Question for this entry: at which biaxial strain in the (001) plane does the mean nearest-neighbour distance of Si2Sn (I-4m2) come to 2.455 Å (within 0.002 Å)? I answer it with LDA runs in CP2K. I can only run the calculations at -2.25, -1.5, -0.75 and 0 %.

The first run, at 0 %, gives 2.460 Å.

So far the result is too high. I know that stretching a crystal usually moves its atoms apart, so the next setting to try was −0.75 %. It gave 2.452 Å.

No setting hits the target. −0.75 % and 0 % are neighbours, and 2.455 Å lies between their results, but neither is within tolerance. The closest is −0.75 % with 2.452 Å. A straight line between the two reaches 2.455 Å at about −0.47 %.